Which of 15 crystals of space group P4/mmm reaches an elastic constant C44 of 73.69 GPa, within 3.00 GPa? Candidates are calculated one after another with SevenNet-0 in SevenNet 0.13.0. Earlier calculations provide the following mean nearest-neighbour distances for the candidates.

```
candidate   mean nearest-neighbour distance (Å)
SrZrAl2O6                                  2.00
CaHf2PbO6                                  2.22
HfTaO4                                     2.18
Cs2HgPbBr6                                 3.09
Ba2TaSnO6                                  2.23
Hf2CoCu                                    2.76
TaCu2Rh                                    2.69
ZrHfN2                                     2.29
LaLuSn6                                    3.31
BaLaCu2O6                                  2.12
TiCrPb2O6                                  2.12
TiPbSeO2                                   2.28
Pb2TeSe                                    3.20
TiNbCo6                                    2.55
Ca2IrSnO6                                  2.16
```

The choice is guided by earlier results for crystals of space group P4/mmm: where the mean nearest-neighbour distance is larger, the elastic constant C44 is mostly lower.

The first candidate is TaCu2Rh, with an elastic constant C44 of 45.27 GPa. The value is too low. ZrHfN2, whose mean nearest-neighbour distance is smaller at 2.29 Å, gives 73.30 GPa. The target is met within the tolerance, and this crystal ends the search.